Calculations with PBEsol, performed in GPAW, are used to determine the biaxial strain in the (001) plane at which SnSb (rock salt) attains a Fermi velocity of 12.7 ×10⁵ m/s, within 0.1 ×10⁵ m/s. The admissible settings for a run are limited to 0, +1, +2 and +3 %.

At 0 %, the first run yields 13.3 ×10⁵ m/s. At the limit of the range the value obtained was higher than required. The search therefore moves inward to +2 %, for which the calculation gives 12.7 ×10⁵ m/s. As this is within the tolerance of the target value, no further runs were made. The search required two runs.